The aim is to find the biaxial strain in the (0001) plane at which the density of SiC (P6_3mc) reaches 3.10 g/cm³, within 0.02 g/cm³. Calculations with SevenNet-l3i5+D3(BJ) in SevenNet 0.13.0 are used to answer this. Calculations are available only at the settings -3, -1.5, 0, +1.5 and +3 %.

The initial run is made at -3 % and gives 3.40 g/cm³. At this stage the value was too high. It is known that stretching a crystal usually lowers its density. The search therefore turned to 0 %, and the result was 3.24 g/cm³. The last two results, joined by a straight line, point to about +2.6 %. Since the nearest available setting is +3 %, the next run is made there. It gives 3.09 g/cm³. Since this value is within the tolerance of the target value, no further runs are needed.

The following table summarizes every run in the order in which it was performed.

\begin{tabular}{lr}
\hline
strain (\%) & density (g/cm³) \\
\hline
-3 & 3.40 \\
0 & 3.24 \\
3 & 3.09 \\
\hline
\end{tabular}